**Selection of crystals that contain bromine by volume per atom**

The aim is to identify, among 13 crystals that contain bromine, a crystal whose volume per atom is 21.82 Å³ within 0.80 Å³. Calculations with MACE-MPA-0+D3(BJ) in MACE 0.3.16 are performed on one candidate at a time. The following table lists the candidates together with their mean atomic mass, which is already known.

```
candidate            mean atomic mass (u)
SnBr4 (I4/mmm)                         88
InAgI2Br2 (P2/m)                      106
Hf4As2BrClO4 (P1)                      87
InCuBr4 (C2/m)                         83
YBiSbBrO4 (I4/mmm)                     70
Mg2BrCl3 (C2/m)                        39
CdBiBrO2 (P2_1/m)                      87
Cs2BaPbBr6 (P4/mmm)                   109
ZrHfBr8 (P2)                           91
InSeBr (Pnma)                          91
K2PtIBr3 (Amm2)                        91
Sb2IBrO2 (P4mm)                        80
Be4I5Br3 (P1)                          76
```

For crystals that contain bromine, the mean atomic mass and the volume per atom have been found to rise together in most cases, which informs the selection of the next candidate.

1. The search begins with InSeBr, for which the calculation gives 30.54 Å³.
2. The value lies above the target. The next candidate is therefore YBiSbBrO4, with a lower mean atomic mass of 70 u, and its calculation yields 16.58 Å³.
3. Since the value falls short of the target, the search turns to a crystal with a higher mean atomic mass, namely Sb2IBrO2 (80 u). The result is 21.50 Å³.

With this value the search is complete, as this crystal meets the requirement.